At what biaxial strain in the (0001) plane is the density of LaLuO3 (P3m1) equal to 8.59 g/cm³, within 0.01 g/cm³? SCAN calculations in VASP give the answer. The search is limited to -2.4, -1.6, -0.8 and 0 %, as runs at other settings are not possible.

The search starts at 0 %, with a result of 8.40 g/cm³. The value so far is too low. Since stretching a crystal usually lowers its density, the next setting is -0.8 %. It gives 8.47 g/cm³. A linear estimate from the last two runs puts the target near -2.17 %. The closest setting, -2.4 %, gives 8.59 g/cm³. This meets the target of 8.59 g/cm³ within the tolerance, and the search ends after three runs.

The runs, in the order in which they were carried out, are as follows.

| strain (%) | density (g/cm³) |
|---|---|
| 0 | 8.40 |
| -0.8 | 8.47 |
| -2.4 | 8.59 |